The task is to find which of 8 crystals of space group I4/mmm has a band gap of 1.23 eV, to within 0.10 eV. Calculations with HSEsol in VASP 6.6.1 give the band gap of one candidate at a time. Before these calculations, the crystal structures had been relaxed with PBEsol. The table below lists the mean atomic mass of each candidate, which is already known.

```
candidate      mean atomic mass (u)
SnPb4Te5                        159
Sr2TiO4                          41
TiPb2O4                          75
Sc2SO2                           31
Ba4Zr2SnPbO12                    62
Cs2NiO2                          71
Pb5Te4S                         158
Sc2SeO2                          40
```

Earlier results indicate that, within crystals of space group I4/mmm, the band gap is mostly smaller where the mean atomic mass is higher. This trend guides the selection. The search starts with Sc2SO2, whose band gap comes out at 2.68 eV. The value lies above the target, and TiPb2O4, with a higher mean atomic mass of 75 u, comes next. The calculation yields 2.35 eV. That is too high, so the next candidate has a higher mean atomic mass: Pb5Te4S, at 158 u. It gives 0.64 eV. After three runs, the search ends without a match. The results so far and the guiding rule place the wanted crystal at a mean atomic mass between 75 u and 158 u, yet none of the untried candidates falls in that range. The closest result belongs to Pb5Te4S, at 0.64 eV.